### Screening single layers for a target ionisation energy

The task is to find, among 12 single layers, a crystal with an ionisation energy of 5.618 eV, within 0.060 eV. Candidates are calculated one at a time with rVV10 in the unnamed code. The band gap of each candidate is known from earlier calculations and is listed below.

| candidate | band gap (eV) |
|---|---|
| Al2Se5 | 1.43 |
| MoTe2 | 1.03 |
| ThTe2I2 | 1.38 |
| Sb2Se3 | 0.76 |
| Cr2SiGeTe6 | 0.41 |
| MgI2 | 3.49 |
| MoSe2 | 1.40 |
| GeSbTe3 | 0.64 |
| ZnWO4 | 3.42 |
| InGeTe3 | 0.71 |
| WTe2 | 1.02 |
| MoS2 | 1.60 |

The choice of candidates follows a trend seen in earlier results for single layers, where a larger band gap mostly goes with a higher ionisation energy. The first candidate is GeSbTe3, with a calculated ionisation energy of 5.144 eV. The value lies below the target, so ThTe2I2, whose band gap is larger at 1.38 eV, is calculated next. It gives 5.619 eV. The result agrees with the target of 5.618 eV within the tolerance. The search ends with this crystal.